### Screening films with (100) faces by electron affinity

Which of 9 films with (100) faces has an electron affinity of 4.076 eV, within 0.080 eV? The electron affinity is calculated with r2SCAN in VASP for one candidate at a time. All structures had first been relaxed with PBEsol. The band gap of each candidate is known from earlier calculations and is listed below.

\begin{tabular}{lrrr}
\hline
candidate & crystal structure & film & band gap (eV) \\
\hline
ZrSiO4(100) & I-4m2 & 7.4 Å & 3.72 \\
SnO2(100) & P4\_2/mnm & 7.2 Å & 2.04 \\
Si3Sn(100) & Pmma & 7.9 Å, H-capped & 1.15 \\
Sc2GeS4(100) & I-4m2 & 7.8 Å & 0.81 \\
LiSbTe2(100) & P-42\_1m & 14.6 Å & 0.65 \\
KLaTiO4(100) & P4/nmm & 5.7 Å & 2.71 \\
Zn3CdHgSe5(100) & Imm2 & 8.2 Å & 1.57 \\
Te2Se(100) & C2 & 10.8 Å & 0.75 \\
ZrHfO4(100) & Pmmn & 3.6 Å & 4.15 \\
\hline
\end{tabular}

Among films with (100) faces, a larger band gap has mostly gone with a smaller electron affinity in earlier results, and this guides the search. First comes Sc2GeS4(100), with an electron affinity of 3.908 eV. Since the result is too low, the next candidate has a smaller band gap. This is LiSbTe2(100), at 0.65 eV, and it gives 4.323 eV. Next, because the value is too high, comes Te2Se(100), whose band gap of 0.75 eV is larger. Its result is 4.101 eV. The crystal thus meets the target within the tolerance, and the search ended.